# The substitution energy of point defects in crystals that contain oxygen and a search for a set value

Which of 12 point defects in crystals that contain oxygen has a substitution energy of 2.507 eV, within 0.100 eV? We calculate the substitution energy for one candidate at a time, using MACE-MPA-0 in MACE 0.3.16. The following table gives the change in volume per atom of every candidate, taken from earlier calculations.

| candidate | crystal structure | defect | change in volume (%) |
|---|---|---|---|
| Si2N2O | Cmc2_1 | P-doped, cell of 30 atoms | 1.38 |
| GeO2 | P3_121 | Bi-doped, cell of 27 atoms | 8.10 |
| KNbO3 | R3m | Ti-doped, cell of 35 atoms | -0.79 |
| Cu2O | Cmme | Cl-doped, +2.4% biaxial strain in the (110) plane, cell of 24 atoms | 5.63 |
| La2MgHfO6 | P2_1/c | S-doped, cell of 40 atoms | 2.80 |
| HfGe2SnO8 | I-4 | Ga-doped, cell of 48 atoms | 0.25 |
| MgZn5O6 | Cm | Li-doped, cell of 36 atoms | -0.75 |
| HfTiO4 | P2_12_12 | Ta-doped, cell of 24 atoms | -0.40 |
| Mg4ZnO5 | R-3m | Cu-doped, cell of 40 atoms | 0.02 |
| CaMg2S3O12 | P6_3/m | Li-doped, cell of 36 atoms | 0.97 |
| MgZnO2 | R-3m | Cu-doped, +1% biaxial strain in the (0001) plane, cell of 28 atoms | -0.26 |
| SiCO4 | C222_1 | B-doped, cell of 24 atoms | -7.96 |

The choice was guided by earlier results for point defects in crystals that contain oxygen. In that group, those with a larger change in volume per atom mostly have a higher substitution energy.

1. For Ga-doped HfGe2SnO8, the first candidate, we get 0.477 eV.
2. This is too low. So we pick a crystal with a larger change in volume per atom: Cl-doped Cu2O, with 5.63 %. It gives 2.528 eV.

The value is close enough to 2.507 eV. This crystal is the answer.